Dependence of the minimum direct gap of SnSe (Pnma) on biaxial strain in the (100) plane

The question was at which biaxial strain in the (100) plane the minimum direct gap of SnSe (Pnma) comes to 0.620 eV, within 0.020 eV. We answered it with rev-vdW-DF2 calculations in Quantum ESPRESSO. No setting other than -1.2, 0, +1.2 and +2.4 % is accessible to the calculations.

The first run, at 0 %, gave 0.717 eV. The result exceeded the target. A second run at +2.4 % was needed to see which way to move, and it gave 0.922 eV. A straight line through the last two runs reaches the target at about −1.1 %. The nearest available setting is −1.2 %, which gave 0.606 eV. This lies within the tolerance of the target value. No further runs are needed.